## Search among crystals of space group Pm for a target longitudinal speed of sound

Which of 11 crystals of space group Pm reaches a longitudinal speed of sound of 5.2 km/s? A deviation of up to 0.1 km/s is accepted. The candidates are calculated one after the other, using PET-OMat-S in UPET 0.3.1.

Earlier calculations give the mean nearest-neighbour distance for every candidate. The table lists them.

<table>
<tr><th>candidate</th><th>mean nearest-neighbour distance (Å)</th></tr>
<tr><td>HfMoN</td><td>2.132</td></tr>
<tr><td>Li6VPO8</td><td>1.768</td></tr>
<tr><td>ZrHf3Si3Ge</td><td>2.605</td></tr>
<tr><td>CaY2Te3Se</td><td>2.999</td></tr>
<tr><td>AlGaSbAs</td><td>2.541</td></tr>
<tr><td>Hf2NiPtSi4</td><td>2.517</td></tr>
<tr><td>Si3GeSn2N8</td><td>1.800</td></tr>
<tr><td>Al6Sb3As2P</td><td>2.525</td></tr>
<tr><td>Ta2NbMoP4</td><td>2.501</td></tr>
<tr><td>CdCu3O4</td><td>1.973</td></tr>
<tr><td>SbAs3</td><td>2.613</td></tr>
</table>

Among crystals of space group Pm, a larger mean nearest-neighbour distance mostly goes with a lower longitudinal speed of sound. Earlier results show this. The search uses it as a guide. Run 1: CaY2Te3Se. Result: 3.6 km/s. The result falls short. The search moves to a smaller mean nearest-neighbour distance. The candidate is Ta2NbMoP4, at 2.501 Å. The result is 5.7 km/s. Linear estimate: mean nearest-neighbour distance of about 2.620 Å. Nearest remaining candidate: SbAs3, at 2.613 Å. Result: 3.7 km/s. The target should lie near a mean nearest-neighbour distance of 2.529 Å, by a straight line through the last two results. Al6Sb3As2P has 2.525 Å, the nearest value left. The calculation gives 5.2 km/s. The condition is fulfilled by this crystal. No further candidates are examined.